Calculations with PBE in GPAW seek the pressure at which the lattice parameter c of YNi2B2C (I4/mmm) equals 10.2623 Å, within 0.0100 Å. The possible settings are 0, 5, 10 and 15 GPa. Values between them were not calculated.

A first calculation at 0 GPa yields 10.4420 Å. The result so far was too high. Since pressure usually shortens the lattice parameters, the next run used 10 GPa. It gave 10.2576 Å. The value is within the tolerance of the target, so the search stopped. Exactly 10.2623 Å would lie at about 9.75 GPa, interpolated between the runs.